The task is to find the biaxial strain in its plane at which WMoTe2S2 (single layer) has a minimum direct gap of 1.539 eV, to within 0.030 eV. The calculations use HSE06@PBE in GPAW 26.7.0. These calculations start from structures relaxed with r2SCAN. The calculations can be set up for the following settings and no others: 0, +1.2, +2.4 and +4.8 %.

At 0 %, the first calculation yields 1.695 eV. The first result, taken at an end of the range, was too high. This leaves only one direction open. Running with +2.4 % gives 1.396 eV.

The last two runs define a line that meets the target near +1.3 %. Running at +1.2 %, the nearest setting, gives 1.543 eV. The target is reached at +1.2 %, with 1.543 eV. This took three runs.